# Matching a wanted formation energy within a set of crystals that contain titanium

Which of 11 crystals that contain titanium has a formation energy of -1.1936 eV/atom, within 0.1000 eV/atom? The formation energy is calculated for one candidate at a time with r2SCAN in VASP. The mean nearest-neighbour distance of each candidate is known from earlier calculations and is listed below.

```
candidate   structure  mean nearest-neighbour distance (Å)
TiVN2          P4/mmm                                 2.09
TiAl2Ag          P3m1                                 2.80
HfTiCO            R3m                                 2.19
HfTi2SiO8        Immm                                 1.87
HfTiTaNbN4       P2/m                                 2.19
Zr5TiN6          Pmmm                                 2.25
ZrTiPb2O6        I4mm                                 2.05
Ti5CN4           R-3m                                 2.12
TiCoSiGe       Pmn2_1                                 2.40
TiTaCo3Ru3       P4mm                                 2.57
TiWO5          Pmn2_1                                 1.81
```

Previous calculations on crystals that contain titanium show that a higher formation energy is mostly found together with a larger mean nearest-neighbour distance. The next candidate is chosen with this in mind. The search starts with HfTi2SiO8, and the result is -3.3060 eV/atom. Since the value falls short of the target, the next candidate has a larger mean nearest-neighbour distance. This is TiCoSiGe (2.40 Å), which yields -0.3466 eV/atom. Drawing a straight line through the last two points gives a mean nearest-neighbour distance of approximately 2.25 Å. Among the candidates not yet calculated, Zr5TiN6 (2.25 Å) is nearest, and it gives -1.9600 eV/atom. The search is concluded without success. On the evidence so far, and following the rule that directed the search, a mean nearest-neighbour distance between 2.25 Å and 2.40 Å would be required. No candidate yet untried lies in that interval. The result nearest to it was -1.9600 eV/atom, obtained for Zr5TiN6.